Selecting a crystal by minimum direct gap from crystals of space group Pca2_1

This search looks for a crystal with a minimum direct gap of 3.9 eV, within 0.2 eV, among 15 crystals of space group Pca2_1. Each candidate in turn gets a PBEsol calculation in VASP. Earlier calculations provide the following values of the formation energy for the candidates.

<table>
<tr><th>candidate</th><th>formation energy (eV/atom)</th></tr>
<tr><td>MgSnO3</td><td>-2.143</td></tr>
<tr><td>LiSiNO</td><td>-1.972</td></tr>
<tr><td>ZrO2</td><td>-3.552</td></tr>
<tr><td>ZrS2</td><td>-1.530</td></tr>
<tr><td>HfSe2</td><td>-1.180</td></tr>
<tr><td>HfO2</td><td>-3.667</td></tr>
<tr><td>LiSnNO</td><td>-1.007</td></tr>
<tr><td>ZnSnO3</td><td>-1.601</td></tr>
<tr><td>IrSbS</td><td>-0.542</td></tr>
<tr><td>IrSbTe</td><td>-0.438</td></tr>
<tr><td>SnPbO3</td><td>-1.487</td></tr>
<tr><td>ZrSe2</td><td>-1.239</td></tr>
<tr><td>LiGeNO</td><td>-1.290</td></tr>
<tr><td>IrSbSe</td><td>-0.489</td></tr>
<tr><td>HfS2</td><td>-1.511</td></tr>
</table>

The search draws on earlier results for crystals of space group Pca2_1, which show that a higher formation energy mostly comes with a smaller minimum direct gap.

For the first candidate, HfO2, the calculation yields a minimum direct gap of 4.6 eV. This is too high, so the next candidate has a higher formation energy: ZrO2, at -3.552 eV/atom. It gives 4.0 eV. That identifies the crystal in question, which ends the search after two runs.